Determination of the biaxial strain in the (001) plane required for a given density of CaPd2As2 (I4/mmm)

The target is a density of 6.769 g/cm³ for CaPd2As2 (I4/mmm), with a tolerance of 0.007 g/cm³. The biaxial strain in the (001) plane is varied between runs, each calculated with SevenNet-l3i5 in SevenNet 0.13.0. At settings other than 0, +1, +2 and +3 %, no runs could be done.

The search begins at 0 %, where the result is 6.862 g/cm³.

It is known that stretching a crystal usually lowers its density. With the current value too high, the search therefore moves to +2 %, where the result is 6.766 g/cm³.

Since this value satisfies the tolerance, the search terminates after two runs.